### Finding a crystal with a chosen volume per atom among crystals of four elements

This section searches 10 crystals of four elements for a volume per atom of 13.0 Å³ within 0.4 Å³. Each candidate is calculated in turn with PBE in the unnamed plane-wave code.

The mean atomic mass of each candidate is already known and appears in the following table.

| candidate | structure | mean atomic mass (u) |
|---|---|---|
| ScInCu2O4 | P-3m1 | 43.86 |
| MnAl2FeF10 | C2/m | 25.34 |
| Pd7IrSi6Ge2 | Pm | 78.18 |
| ZnGeAsP | P-4 | 60.98 |
| Y4Ni3PtSb4 | P-43m | 101.15 |
| Sr6GaBiO2 | P4/mmm | 83.64 |
| CuAsH2O4 | Pna2_1 | 25.56 |
| Co3Rh3WMo | P-4m2 | 95.66 |
| LaNbInC | P6_3mc | 89.66 |
| NaLaZr2O6 | Cmmm | 44.03 |

The choice follows a trend from earlier results for crystals of four elements: where the mean atomic mass is higher, the volume per atom is mostly larger as well. Our first calculation, for Pd7IrSi6Ge2, gives a volume per atom of 15.3 Å³. The value exceeds the target, so we move to ZnGeAsP, whose mean atomic mass of 60.98 u is lower. It gives 21.9 Å³. For ZnGeAsP, the result departs from the target despite the rule of thumb. The mean atomic mass alone does not determine the outcome. We continue with MnAl2FeF10, whose mean atomic mass is lower at 25.34 u, because the last result is too high. This yields 12.5 Å³. A straight line through the last two results puts the target at a mean atomic mass of about 27.24 u. Of the remaining candidates, CuAsH2O4 comes closest, with 25.56 u, and gives 13.0 Å³. This crystal is the one the search looks for, so it ends here.